For Mg2SiO4 (Pnma), the pressure is to be found at which the minimum direct gap comes to 4.92 eV, with a tolerance of 0.01 eV. The runs are done with PBEsol in VASP. Runs can be performed at the following settings only: 0, 1.5, 3, 4.5 and 6 GPa.

The search is started at 0 GPa, where 4.71 eV results. Too low a value was returned by the first run, made at an extreme setting. This left settings on a single side, of which 1.5 GPa was taken next. It gave 4.78 eV. From a straight line through the last two results, the target is expected near 4.5 GPa. The run is made at 4.5 GPa and gives 4.92 eV. This result is accepted, as it falls within the tolerance of the target. The search required three runs.